# Finding the share of P replaced by As that gives Ga2InP3 (Cm) the wanted density

The question is at which share of P replaced by As the density of Ga2InP3 (Cm) reaches 5.349 g/cm³, within 0.050 g/cm³. I answer it with LDA calculations in SIESTA. The settings open to me are 0, 16.7, 50, 83.3 and 100 %. Nothing in between can be run.

Starting point: 0 %, with a result of 4.451 g/cm³. I began at one end of the available settings. The value was too low, so the only settings left to try were on one side, and I continued with 16.7 %. It gave 4.644 g/cm³. A linear estimate from the last two points puts the target near 78 %. I ran the closest setting, 83.3 %, and got 5.321 g/cm³. That meets the target within tolerance. I ended the search after three runs.